Target: a maximum zone-centre phonon frequency without LO shift of 364 cm⁻¹, within 20 cm⁻¹. Candidates: 12 crystals of 5 elements. Each is calculated in turn with r2SCAN in the unnamed plane-wave code.

For every candidate, the mean atomic mass is already known. It is listed below.

| candidate | structure | mean atomic mass (u) |
|---|---|---|
| AlTlCu2SeS3 | P1 | 67 |
| BaSrHfSnO6 | Pmmm | 62 |
| CaCu2SnSe3S | Cm | 69 |
| SrTiSnPbO6 | Pmm2 | 56 |
| AlGaIn2Sb3As | Cm | 96 |
| AlInCu2SeS3 | P1 | 56 |
| ScAlCu2SeS3 | P1 | 47 |
| BaHfTiSnO6 | F-43m | 58 |
| AlGaCu2SeS3 | P1 | 50 |
| Sc8Al2GaInN12 | P-1 | 32 |
| KCaCO3F | P-6m2 | 23 |
| CaMg2ZnCd2O6 | Cm | 40 |

For crystals of 5 elements, earlier results indicate that the maximum zone-centre phonon frequency without LO shift is mostly lower where the mean atomic mass is higher. The search uses this to decide which candidate to try.

Starting with KCaCO3F gives a maximum zone-centre phonon frequency without LO shift of 1475 cm⁻¹.

That is too high. So the next candidate has a higher mean atomic mass: AlGaIn2Sb3As, with 96 u. It gives 325 cm⁻¹.

That is too low. So the next candidate has a lower mean atomic mass: AlTlCu2SeS3, with 67 u. It gives 412 cm⁻¹.

The result is above the target. CaCu2SnSe3S has a higher mean atomic mass (69 u) and is tried next. It gives 329 cm⁻¹.

Status: no match. Expected mean atomic mass range: 67 u to 69 u, from the results so far and the search rule. Untried candidates in this range: none. Closest result: CaCu2SnSe3S, with 329 cm⁻¹.